# Target minimum direct gap for BeS (zinc blende): a search over shear strain ε_xy

The aim is to find the shear strain ε_xy at which BeS (zinc blende) has a minimum direct gap of 5.42 eV, to within 0.02 eV. I use PBE in the unnamed plane-wave code. I can run calculations only at the following settings: 0, +0.29, +0.57, +0.86, +1.14, +1.43, +1.71 and +2 %.

My first run is at 0 %. It gives 5.61 eV. My first run used the setting at one end of the range, and its result came out too high. That leaves only settings on one side, so I ran +0.86 % next, which gives 5.47 eV. A straight line through the last two runs reaches the target at about +1.17 %. The nearest available setting is +1.14 %, which gives 5.41 eV. This meets the target within the tolerance, which ends the search after three runs.